I sought the biaxial strain in the (001) plane at which the band gap of Li4VInO6 (Cm) reaches 2.53 eV within 0.01 eV, using PBEsol calculations in ABINIT. Calculations can be carried out only at the following settings: -1, -0.5, 0, +0.5 and +1 %.

My first run used 0 % and gave a value of 2.59 eV. With the result above the target and no direction yet known, I tried +1 % next, which gave 2.66 eV. From a linear estimate through the last two points, the target should lie at roughly -0.86 %. I chose -1 % as the nearest available setting, which gave 2.53 eV. This lies within the tolerance around the target of 2.53 eV, so I ended the search after three runs.